# The electronic permittivity across crystals of two elements: finding a match to a target

The task is to find, among 11 crystals of two elements, a crystal whose electronic permittivity is 5.11 to within 0.20. Candidates are computed one by one with PBEsol in the unnamed plane-wave code. For reference, the table below lists the band gap of every candidate, taken from earlier calculations.

```
candidate    structure  band gap (eV)
Al2O3             C2/m           4.54
Lu2O3            P-3m1           3.82
ZrO2          P4_2/mnm           3.59
Y2S3             P-3m1           1.61
CaCl2             Pnma           4.99
SiO2            rutile           5.35
TiO2          P4_2/nmc           2.45
AlAs       zinc blende           1.34
BaH2              Pnma           2.50
CeO2            rutile           2.12
GaN        zinc blende           1.70
```

Earlier results for crystals of two elements show that those with a larger band gap mostly have a lower electronic permittivity. This guides the choice of the next candidate.

We calculate Y2S3 first and obtain 7.45.

The value exceeds the target, so we turn to a crystal with a larger band gap. For ZrO2, at 3.59 eV, the result is 5.15.

So this crystal is the answer, matching 5.11 closely enough.